Memo: which of the crystals that contain manganese meets the wanted maximum instantaneous d-shell moment

The question is which of 13 crystals that contain manganese has a maximum instantaneous d-shell moment of 3.135 μB, within 0.070 μB. I calculate the maximum instantaneous d-shell moment with PBEsol+DMFT in w2dynamics, one candidate at a time. Before these calculations, all structures had been relaxed with PBEsol. The calculations assume a paramagnet at 600 K.

For each candidate, the maximum lasting d-shell moment is known from earlier calculations:

```
candidate,max. lasting moment of a d shell (μB)
BaMn2Sn2 (I4/mmm),3.6
Mn3B4 (Immm),1.2
MnCoF6 (R-3),3.0
CaLa2MnO6 (R-3),3.0
Mn5In6Co (Immm),3.1
RbMnBi (P4/nmm),3.9
MnAlPt (P6_3/mmc),3.5
MnInPd2 (Heusler),4.0
MnAg3 (P4/mmm),3.8
MnFe6Ge (P4/mmm),2.4
MnB (Cmcm),1.1
Mn12AlGa3 (Im-3m),1.9
MnIn2AgSeS3 (Cm),4.1
```

Earlier results for crystals that contain manganese show that those with a larger maximum lasting d-shell moment mostly have a larger maximum instantaneous d-shell moment. I used this to guide the choice.

I began with RbMnBi. Its maximum instantaneous d-shell moment comes out as 4.006 μB.

Since the result is above the target, I picked a crystal with a smaller maximum lasting d-shell moment: MnFe6Ge, at 2.4 μB. It gives 2.886 μB.

That is too low, so the next candidate should have a larger maximum lasting d-shell moment. I chose MnCoF6, whose maximum lasting d-shell moment is 3.0 μB. It gives 3.076 μB.

This is the crystal I was looking for, so the search ends here.